The strain along [010] under uniaxial stress at which the minimum direct gap of SiGeN2O (P2_1) reaches 3.81 eV, within 0.01 eV, is sought. It is determined by calculations with PBEsol in GPAW 26.7.0. Calculations are available only at the settings -2, -1, 0, +1 and +2 %.

At 0 %, a value of 3.73 eV is obtained. Too low a value is obtained, and with one run alone the direction cannot be judged. A second run at -2 % gives 3.81 eV. The tolerance is met, and no further runs are needed. In all, two runs were made.